A value of the biaxial strain in the (001) plane is sought for which MnBr2 (R-3m) has a band gap of 2.79 eV, within 0.01 eV. The band gap is calculated with r2SCAN+rVV10 using the unnamed plane-wave code. Only the settings -0.8, 0, +0.8 and +1.6 % can be used for runs.

At +1.6 %, a value of 2.88 eV is obtained. At the outermost setting used in the first run, the value came out too high, which leaves only the settings on one side. Of these, 0 % is taken next and gives 2.79 eV. With this result inside the tolerance, the search is complete after two runs.